Screening of crystals of space group I-4m2 for a target formation energy

Calculations with AM05 in SIESTA are used to find, among 9 crystals of space group I-4m2, one with a formation energy of −3.04 eV/atom within 0.10 eV/atom. Each calculation treats a single candidate.

The mean nearest-neighbour distance of each candidate is known from earlier calculations and is listed in the following table.

| candidate | mean nearest-neighbour distance (Å) |
|---|---|
| B3Sb2As | 2.1935 |
| GaIn4As4P | 2.5842 |
| CuAg2Sn | 2.8472 |
| InCuAg2 | 2.8350 |
| TiGeO4 | 1.9210 |
| LuScP2O8 | 1.6628 |
| TiSnO4 | 1.9930 |
| Ti4CN | 2.0596 |
| TiSiO4 | 1.8029 |

For crystals of space group I-4m2, previous calculations indicate that the formation energy is mostly higher where the mean nearest-neighbour distance is larger. The candidates are selected on this basis. Ti4CN is calculated first and gives −1.12 eV/atom. Since the value is too high, the search moves to a smaller mean nearest-neighbour distance and takes LuScP2O8 (1.6628 Å), which yields −3.07 eV/atom. This is the crystal that was looked for, and the search stops here.